The aim was to find the pressure for which the density of Ge2Sn4Te3Se3 (P2/m) equals 6.55 g/cm³ within 0.02 g/cm³. All runs used PBEsol in CP2K. Calculations are available only at the following settings: 0, 1, 2 and 4 GPa.

The search started at 0 GPa with a result of 6.14 g/cm³.
Because pressure raises the density, a value that is too low indicates on which side the target lies. The next run was therefore made at 2 GPa and yielded 6.36 g/cm³.
A straight line through the last two runs reaches the target at about 3.7 GPa. The nearest available setting, 4 GPa, gives 6.56 g/cm³.
With the target of 6.55 g/cm³ reproduced within the tolerance, the search is complete.